For TiSiC2 (R3m), the strain along [0001] under uniaxial stress is sought at which the volume per atom amounts to 11.642 Å³, with a tolerance of 0.010 Å³. Calculations with PBEsol in VASP serve to find it. The settings open to calculation are restricted to -1.6, -0.8, 0, +0.8 and +1.6 %.

A first calculation is made at 0 %, giving 11.594 Å³. Because the current result is too low and stretching a crystal usually gives it more volume, the search proceeds to +1.6 %. The value found there is 11.701 Å³. If the last two runs are joined by a straight line, the target is reached at about +0.72 %. The nearest setting that can be used is +0.8 %, where the value is 11.647 Å³. Since this falls within the tolerance, the search is complete, three runs having been made.